# Identification of a crystal with a specified ionisation energy among films with (100) faces

From a set of 13 films with (100) faces, a crystal with an ionisation energy of 4.38 eV, within 0.10 eV, is to be found by successive r2SCAN calculations with the unnamed code.

Below, the candidates are given with the band gap known from earlier calculations.

| candidate | crystal structure | film | band gap (eV) |
|---|---|---|---|
| TiO2(100) | P2_1/c | 4.7 Å | 2.82 |
| MgAg2GeTe4(100) | I-42m | 12.7 Å | 0.47 |
| Mg4Zn3O7(100) | C2/m | 9.5 Å | 2.15 |
| IrSnSe(100) | P2_1/c | 11.8 Å | 0.28 |
| CdSO4(100) | Pmn2_1 | 13.0 Å | 3.62 |
| CuSbS2(100) | Pnma | 12.0 Å | 0.31 |
| Sr2Ca2Bi2O(100) | Imm2 | 4.8 Å | 0.81 |
| Ag3AsS4(100) | Pmn2_1 | 11.6 Å | 1.41 |
| Al4GaSb5(100) | Imm2 | 6.5 Å | 0.29 |
| KAlF4(100) | – | 7 Å, F at the surface | 7.47 |
| Zn2CdTe3(100) | I-4m2 | 8.8 Å | 2.06 |
| ZnO(100) | P4_2/mnm | 11.0 Å | 1.41 |
| Si2SO3(100) | – | 8 Å, S at the surface | 1.07 |

The choice of candidates is guided by earlier results for films with (100) faces, in which those with a larger band gap mostly show a higher ionisation energy. For CuSbS2(100), chosen as the starting candidate, the ionisation energy is found to be 5.10 eV. As the result is too high, IrSnSe(100) is calculated next, its band gap of 0.28 eV being smaller. It yields 4.33 eV. This result is within the tolerance, so this crystal was identified as the one sought.